Locating the biaxial strain in its plane that yields a desired minimum direct gap for Bi4Te3Se3 (single layer)

We determine the biaxial strain in its plane at which Bi4Te3Se3 (single layer) attains a minimum direct gap of 1.375 eV to within 0.009 eV, using r2SCAN+D3(BJ) in VASP. These calculations start from structures relaxed with PBE. Only the settings 0, +0.75, +1.5 and +2.25 % are admissible for the calculations.

Starting from 0 %, the calculation gives 1.569 eV. The opening run at the edge of the range produced a value that is too high. With one side excluded, the search continues at +0.75 %, which yields 1.508 eV. Drawing a straight line through the last two results points to about +2.39 %. The run at +2.25 %, closest to this, gives 1.381 eV. No further adjustment is required, as this result meets the tolerance.